The question is which of 15 crystals that contain nitrogen has a minimum direct gap of 1.444 eV, within 0.100 eV. We calculate the minimum direct gap with r2SCAN+rVV10 in VASP, one candidate at a time. One thing to keep in mind: the structures were relaxed beforehand with a different method, rev-vdW-DF2.

Here's the mean atomic mass of each candidate, known before we start.

| candidate | structure | mean atomic mass (u) |
|---|---|---|
| B6AsN5 | P-62m | 17.5 |
| AlB5P2N4 | Cm | 16.6 |
| B6PN5 | P-62m | 13.8 |
| YAlB2N4 | P3m1 | 24.2 |
| GaB3P2N2 | R3m | 24.0 |
| InB7N8 | Cmm2 | 18.9 |
| B2AsN | P-6m2 | 27.6 |
| Al2PN | P-6m2 | 24.7 |
| CuBiNCl | R3m | 80.5 |
| B2SbN3 | C2/m | 30.9 |
| B6SbN5 | P-62m | 21.4 |
| AlB2N3 | P6_3/mmc | 15.1 |
| AlBN2 | C2/m | 16.5 |
| B2SbN3 | P-3m1 | 30.9 |
| B3PN2 | C2/m | 15.2 |

So for crystals that contain nitrogen, the earlier results suggest a rule: when the mean atomic mass is higher, the minimum direct gap is mostly smaller. We use that to pick candidates.

For the first run we take B2AsN and get 0.679 eV.

We're under the target, so the next candidate should have a lower mean atomic mass. B6PN5 has 13.8 u, and it comes out at 1.488 eV.

That is within the tolerance, so this crystal is the one we were looking for, found after two runs.